## Volume per atom of Ba3SrH6Se12N2 (P-6) as a function of pressure: locating a target value

This section determines, by PBE calculations in the unnamed code, the pressure that brings the volume per atom of Ba3SrH6Se12N2 (P-6) to 21.455 Å³ with a tolerance of 0.200 Å³. The set of permitted settings is limited to 0, 2, 4 and 8 GPa, and any run must use one of these.

The first run, at 0 GPa, gives 24.432 Å³.

It is known that pressure lowers the volume per atom. With the present value too high, the search therefore moves to 2 GPa, which returns 22.689 Å³.

Fitting a straight line to the last two results puts the target at roughly 3.4 GPa. The closest setting that can be used is 4 GPa, and it gives 21.439 Å³.

This is within tolerance of the target, so the search ends here.

The following table sets out all of the runs above, in the order in which they were performed.

```
pressure (GPa)  volume per atom (Å³)
0                             24.432
2                             22.689
4                             21.439
```